Calculations with PBEsol, performed in Quantum ESPRESSO, are used to find the biaxial strain in the (001) plane at which Na2PtH4 (I4/mmm) has a mean nearest-neighbour distance of 1.8842 Å, allowing a deviation of 0.0004 Å. Calculations are available only at the settings -1, 0, +1 and +2 %.

The search begins at 0 %, where the result is 1.8870 Å. At this stage the value was too high. It is known that stretching a crystal usually moves its atoms apart. The search therefore turned to −1 %, and the result was 1.8842 Å. This meets the target of 1.8842 Å within the tolerance, and the search concludes after two runs.